# Locating the strain along [001] under uniaxial stress at which CoNi3Si2Ge2 (P4mm) attains a prescribed uniaxial stress

Calculations with PBEsol in GPAW 26.7.0 are used to determine the strain along [001] under uniaxial stress at which CoNi3Si2Ge2 (P4mm) attains a uniaxial stress of 2.0 GPa, to within 0.5 GPa. Only the settings -1.6, -0.8, +0.8 and +1.6 % are open to calculation, which means that the value in question has to be located within this fixed set.

The first run, at −0.8 %, gives −2.4 GPa.

It is known that more stretching needs more tensile stress. With the current value too low, this fixes the side on which the search must continue, and the run with +1.6 % returned 4.3 GPa.

A straight line through the last two runs reaches the target at about +0.78 %. The nearest available setting is +0.8 %, which gives 2.3 GPa.

This meets the target 2.0 GPa within the tolerance, which concludes the search after three runs.

Taken together, the runs form the sequence set out in the following table.

```
strain (%)	uniaxial stress (GPa)
-0.8	-2.4
1.6	4.3
0.8	2.3
```